# Finding the share of Ru replaced by Co that gives TiNbRu2 (P4/mmm) a chosen mean nearest-neighbour distance

Our question is at what share of Ru replaced by Co the mean nearest-neighbour distance of TiNbRu2 (P4/mmm) reaches 2.59 Å, allowing a tolerance of 0.01 Å. To answer it, we run calculations with PBEsol in VASP. Only 0, 25, 50, 75 and 100 % are available as settings for the runs, and any answer must be chosen from among them.

Our first calculation, at 0 %, yields 2.68 Å. Since the first run sat at the edge of the available settings and its value was too high, all remaining candidates lie on one side. Of these, 50 % comes next, and it gives 2.64 Å. We moved the right way, but the target has not been reached yet. The next run, further on at 75 %, gives 2.62 Å. That step helped, though not enough. Going further, to 100 %, we get 2.59 Å. That result is close enough to the target, 2.59 Å, and the search ends after four runs.